Finding a crystal with a chosen maximum zone-centre phonon frequency without LO shift among crystals that contain molybdenum

The question is which of 10 crystals that contain molybdenum has a maximum zone-centre phonon frequency without LO shift of 400.3 cm⁻¹, to within 8.0 cm⁻¹. To answer it, we calculate the maximum zone-centre phonon frequency without LO shift candidate by candidate, using LDA in CP2K 2026.2. Each candidate's mean nearest-neighbour distance is known from earlier calculations, as shown in this table:

| candidate | structure | mean nearest-neighbour distance (Å) |
|---|---|---|
| Al2Mo | antifluorite | 2.58 |
| MoS2 | P6_3/mmc | 2.39 |
| ZrMoS4 | Pmmn | 2.42 |
| MoSnSe4 | P2/m | 2.55 |
| MoPBr | P-6m2 | 2.52 |
| MoSiGe | I4mm | 2.60 |
| ZrMoN2 | P-6m2 | 2.17 |
| Mo2TeSe3 | P3m1 | 2.55 |
| MoAsBr | R3m | 2.54 |
| MoSi2 | P6_222 | 2.54 |

Earlier results for crystals that contain molybdenum show that those with a larger mean nearest-neighbour distance mostly have a lower maximum zone-centre phonon frequency without LO shift. We use this to guide our choice.

1. First we calculate Mo2TeSe3 and get a maximum zone-centre phonon frequency without LO shift of 347.6 cm⁻¹.
2. That is too low, so next we try a crystal with a smaller mean nearest-neighbour distance: MoPBr, whose mean nearest-neighbour distance is 2.52 Å. It gives 354.0 cm⁻¹.
3. To bring the value up, we go to a crystal with a smaller mean nearest-neighbour distance: MoS2, at 2.39 Å. This gives 478.1 cm⁻¹.
4. A straight line through the last two results puts the target at a mean nearest-neighbour distance of about 2.47 Å. Of the crystals left, ZrMoS4 comes nearest, with 2.42 Å, and it gives 396.8 cm⁻¹.

We have found our crystal, so the search is finished.